For WSe2 (P6_3/mmc), which shear strain between [1-100] and [11-20] gives a mean nearest-neighbour distance of 2.531 Å, within 0.001 Å? We answer this with calculations in SIESTA 5.4.2, using LDA. The choice of settings is limited to 0, +1.12, +2.25 and +3.38 %, and no further values can be calculated.

We begin at 0 %, which gives 2.535 Å.

With the first setting already at the limit of the range and its result too high, every remaining candidate lies on one side. Next in line is +1.12 %, with a result of 2.531 Å.

Since this is close enough to 2.531 Å, the search ends at this point.